**A search among crystals of space group C2/c for a prescribed formation energy**

Calculations with PBE in VASP 6.6.1 are used to identify which of 9 crystals of space group C2/c has a formation energy of -0.797 eV/atom, within 0.040 eV/atom. The candidates are treated one at a time. The known mean atomic masses of the candidates are listed in the table below.

| candidate | mean atomic mass (u) |
|---|---|
| Cr2Pt3P2 | 107.31 |
| ZnGeO3 | 37.20 |
| Cd2As3I | 96.08 |
| RbBiO2 | 81.61 |
| TaNbW2 | 160.38 |
| Ni2MoP12 | 39.00 |
| NiH2SeO5 | 24.41 |
| Sr3Mn2P4 | 55.18 |
| TiMn2P12 | 35.30 |

In earlier results for crystals of space group C2/c, the mean atomic mass and the formation energy mostly rise together: a higher mean atomic mass goes with a higher formation energy. This is used to select candidates. The first crystal calculated is Cr2Pt3P2, with the result -0.317 eV/atom. With the value too high, Sr3Mn2P4 is chosen next for its lower mean atomic mass of 55.18 u. Its result is -0.824 eV/atom. This crystal is the one looked for, and no further candidates need to be examined.